Our target is a volume per atom of 25.14 Å³ for Al8Sb4AsP3 (R3m), within 0.02 Å³. We vary the strain along [11-20] under uniaxial stress and calculate each setting with PBEsol in VASP 6.6.1. We restrict the search to 0, +1, +2 and +3 %, since the setup allows runs at these settings only.

Our first run uses +3 % and returns 25.32 Å³.

The current value is too high, and stretching a crystal usually gives it more volume. The next run therefore uses +1 % and returns 25.09 Å³.

We now know the target lies between +1 % and +3 %. A run at +2 %, in between, gives 25.21 Å³.

The search ends without a match. Settings +1 % and +2 % are neighbours and enclose 25.14 Å³, yet both miss the tolerance. Of the two, +1 % gives the closer value, 25.09 Å³, and a linear estimate places the target near +1.4 %.